Search over biaxial strain in the (001) plane for a target electronic permittivity of Al3SbAs2 (I-4m2)

This search looked for the biaxial strain in the (001) plane that brought the electronic permittivity of Al3SbAs2 (I-4m2) to 8.93, within 0.01, using r2SCAN calculations in the unnamed code. Runs were possible only at -2, -1, 0, +1 and +2 %.

The starting point was 0 %, where the value came out as 9.02.

The value was above the target. With only one run the direction was unknown, so a second run followed at +1 %, giving 9.09.

A straight line through the last two runs reached the target at about -1.3 %. The nearest available setting was -1 %, which gave 8.96.

Continuing the same way, the next run was made at -2 %, giving 8.93.

This met the target within the tolerance. In all, four runs were made.